I wanted to find the share of As replaced by Si at which Mo2As3P (Cm) had a lattice parameter b of 3.39 Å, to within 0.01 Å, and ran CHGNet 0.3.0 calculations in the chgnet package to find it. Only the settings 0, 5.56, 11.11 and 16.67 % were available for runs, so I could not check anything in between.

I started at 16.67 %, which gave 3.36 Å. The result from the first run, made at an end setting, was too low. Because no setting existed past that end, the search could only continue in one direction, and 11.11 % gave 3.37 Å. The result had moved toward the target without reaching it, so I pushed on to 5.56 % and got 3.39 Å. With that run inside the tolerance, the search was complete after three runs.